# Which strain along [001] under uniaxial stress gives ScCrH2 (Pmmm) the maximum zone-centre phonon frequency without LO shift we want

Using PBEsol in the unnamed plane-wave code, we look for the strain along [001] under uniaxial stress at which ScCrH2 (Pmmm) reaches a maximum zone-centre phonon frequency without LO shift of 1446.1 cm⁻¹, allowing 0.9 cm⁻¹ either way. Runs can only be done at the following settings: -1, 0, +1 and +2 %.

We start at 0 % and get 1459.2 cm⁻¹. The value is too high, but one run does not show the direction. We try +1 % next and get 1452.9 cm⁻¹. A straight line through the last two runs reaches the target at about +2.1 %. The nearest available setting is +2 %, which gives 1446.6 cm⁻¹. With that, the result is inside the tolerance and no further runs are needed.